Question: what biaxial strain in the (0001) plane gives YScInN3 (P-3m1) a volume per atom of 12.70 Å³, within 0.02 Å³? Runs at several settings with MACE-MPA-0+D3(BJ) in MACE 0.3.16 answer it. The available settings are -0.75, 0, +0.75 and +1.5 %. Runs at other values are not possible.

The first run, at +0.75 %, gives 12.98 Å³. So far the result is too high. From physics we know that stretching a crystal usually gives it more volume. Following that, the next run is at -0.75 %, which gives 12.69 Å³. With this, the target 12.70 Å³ is met within the tolerance. The search is complete.